Reaching a wanted Debye temperature in BeTe (zinc blende) by adjusting the share of Te replaced by S

The question for BeTe (zinc blende) is this: at which share of Te replaced by S does its Debye temperature come to 719 K, within 20 K? Calculations with PBEsol in VASP 6.6.1 will tell us. Here the choice is limited: a run can be performed at 0, 25, 50, 75 and 100 %, and at no other setting.

Our first run is made at 75 % and returns 538 K. Since the result is too low and one point does not reveal the direction, we try 25 % next and obtain 377 K. That step moved away from the target, so the next run is at 100 %, on the other side, and it yields 714 K. Since this is within the tolerance of the target, the search ends at this point.